Using UPET with PET-OMAD-S, the search determines the biaxial strain in the (001) plane at which the lattice thermal conductivity at 300 K of CdTe (zinc blende) equals 6.43 W/(m K), within a tolerance of 0.04 W/(m K). Calculations are limited to a fixed set of settings, namely 0, +1, +2 and +3 %.

At 0 %, the starting point, the result is 6.91 W/(m K). With the starting setting at the edge of what is available and its result above the target, the search can only proceed in one direction. It moves to +1 %, where the calculation returns 6.87 W/(m K). Continuing in the same direction, which proved correct but insufficient, the run at +2 % yields 6.43 W/(m K). Since the result falls inside the tolerance, the search is complete after three runs.